The question here is at which pressure the change in volume per atom of CaCuSO (Pmmm) reaches -10.93 %, within 0.60 %. I answered it with PBE calculations in VASP 6.6.1. Keep in mind that we can run it at 5, 10, 15 and 20 GPa, and at no other setting.

The first setting tried was 15 GPa, and it gave -15.21 %. This is below the target, but a single run doesn't show which way to move. A second run at 20 GPa gave -18.42 %. Drawing a straight line through the last two results puts the target at roughly 8.3 GPa. The closest setting I could use was 10 GPa, and it gave -11.30 %. That meets the target within the tolerance, so there was no need to go further. In all, the search used three runs.